Effect of share of As replaced by P on the volume per atom of CdAs2 (I4_122)

Target: a volume per atom of 23.08 Å³ for CdAs2 (I4_122), within 0.10 Å³. Setting varied: share of As replaced by P. Method: PBEsol in the unnamed code. Only the settings 0, 25, 50, 75 and 100 % can be used here, so any value in between has to be judged from these runs.

At 25 %, the result is 23.79 Å³. The value is above the target. With only one point we cannot tell the direction, so we try 75 %, which gives 22.32 Å³. A straight line through the last two runs reaches the target at about 49 %. The nearest available setting is 50 %, which gives 23.04 Å³. That meets the target within the tolerance, which ends the search after three runs.